Task: find the shear strain between [1-100] and [11-20] that gave PtRh (R-3m) a mean nearest-neighbour distance of 2.713 Å, to within 0.002 Å. The calculations were done with r2SCAN in the unnamed code. Runs could be carried out only at 0, +1.2, +2.4 and +3.6 %, so the search was restricted to these settings.

Starting at 0 %, we found 2.736 Å.

With the first run at the end of the available range and its result too high, every remaining candidate lay on one side. We took +1.2 % next and obtained 2.727 Å.

A straight line through the last two runs reached the target at about +3.1 %. The nearest available setting was +3.6 %, which gave 2.698 Å.

According to a straight line through the two latest points, the target lay near +2.4 %. A run at +2.4 %, as close to this as possible, gave 2.713 Å.

This was within the tolerance of the target, and the search ended after four runs.